We look for a minimum direct gap of 2.044 eV, within 0.060 eV, among 12 crystals that contain tellurium. Each candidate gets its own r2SCAN calculation in GPAW. The geometries used here were relaxed with PBE first.

For guidance, here is the known mean atomic mass of each candidate:

| candidate | structure | mean atomic mass (u) |
|---|---|---|
| CdTe | P3_121 | 120.0 |
| MgHgTeSe | R3m | 107.9 |
| ZnBeTeS | R3m | 58.5 |
| ScBiTeO2 | I4mm | 82.7 |
| CsScTeSe | Pmm2 | 96.1 |
| LiAlTe2 | R-3m | 72.3 |
| In2CdTe4 | I-4 | 121.8 |
| Mg3TeSeS | P3m1 | 51.9 |
| Cs2Zn3TeN2 | P6/mmm | 77.2 |
| SnPb3Te4 | P4/mmm | 156.3 |
| GaInTeS | Pm | 86.1 |
| ZnCdTe2 | P3m1 | 108.2 |

For crystals that contain tellurium, mean atomic mass and minimum direct gap mostly move in opposite directions in earlier results. A higher mean atomic mass thus points to a smaller minimum direct gap. This rule is limited to crystals that contain tellurium.

The first candidate is GaInTeS. Its minimum direct gap comes out at 1.415 eV. Since the result is too low, the next choice is Mg3TeSeS, with a lower mean atomic mass of 51.9 u. The calculation gives 2.018 eV. This crystal is the one we were looking for. The search ends after two runs.